### How I found the strain along [0001] under uniaxial stress for a chosen mean nearest-neighbour distance in Zr3Ti4N7 (R3m)

I wanted to find the strain along [0001] under uniaxial stress at which Zr3Ti4N7 (R3m) has a mean nearest-neighbour distance of 2.195 Å, give or take 0.001 Å, and used PBE in VASP to get there. Runs are only possible at -1.5, 0, +1.5 and +3 %, so I'll stick to those.

My first run was at 0 %, which gives 2.189 Å. So far the value is too low. We know that stretching a crystal usually moves its atoms apart, so the next setting I tried was +1.5 %. It gave 2.192 Å. Linearly, the last two runs point to about +3.0 %. I used +3 %, the nearest available setting, which comes out at 2.195 Å. This is close enough to 2.195 Å, so no further runs were needed.